The task: find the strain along [010] under uniaxial stress at which TiSiO4 (P2) has a transverse strain of 0.06 %, give or take 0.01 %. Calculations with PBEsol, run in VASP 6.6.1, will answer it. For this question, the allowed settings are -1.6, -0.8, +0.8 and +1.6 %. A run at any other setting is not possible.

As a first run, we take +0.8 %. This gives -0.07 %.

So far the value is too low. Since a crystal that is stretched in one direction usually shrinks across it, the next setting should lie on the side this points to, so we try -1.6 %. It gives 0.06 %.

That is within the tolerance of the target, so the search is finished.